**Matching a wanted minimum direct gap within a set of sheets that contain hafnium**

Which of 11 sheets that contain hafnium has a minimum direct gap of 4.7 eV, within 0.1 eV? The minimum direct gap is calculated for one candidate at a time with rev-vdW-DF2 in CP2K. Earlier calculations provide the mean nearest-neighbour distance for every candidate, as given in the following table.

```
candidate            form  mean nearest-neighbour distance (Å)
HfSeS        single layer                               2.5882
HfPtS4       single layer                               2.4510
Hf3TiSe8     single layer                               2.6274
HfSnS4       single layer                               2.5635
HfPt3Te4Se4  single layer                               2.6252
HfTiN2Cl2        2 layers                               2.1890
ZrHf3S8          2 layers                               2.5350
ZrHfS4           2 layers                               2.5387
ZrHfSe4          2 layers                               2.6854
ZrHfO4       single layer                               2.0944
HfS2             4 layers                               2.5424
```

The selection is guided by a trend seen in earlier results for sheets that contain hafnium: those with a larger mean nearest-neighbour distance tend to have a smaller minimum direct gap. Calculation begins with HfSeS, which gives 1.7 eV. The value lies below the target. Moving to a smaller mean nearest-neighbour distance, the next choice is ZrHfO4 (mean nearest-neighbour distance: 2.0944 Å), with the result 4.7 eV. This candidate satisfies the target within the tolerance, which completes the search after two runs.